# Tuning the volume per atom of YTaO4 (P2/c) by biaxial strain in the (100) plane

At which biaxial strain in the (100) plane does YTaO4 (P2/c) have a volume per atom of 11.86 Å³? Tolerance 0.05 Å³. Runs use PBEsol in VASP 6.6.1. We can compute at -3, -1.5, 0, +1.5 and +3 % and at no other settings.

Started at +3 %. Result: 12.59 Å³. +1.5 % is next, because stretching a crystal usually gives it more volume and the value so far is too high. It gives 12.35 Å³. A line through the last two points hits the target near -1.6 %. Closest option is -1.5 %. Got 11.87 Å³. The result is within the tolerance. The search is finished after three runs.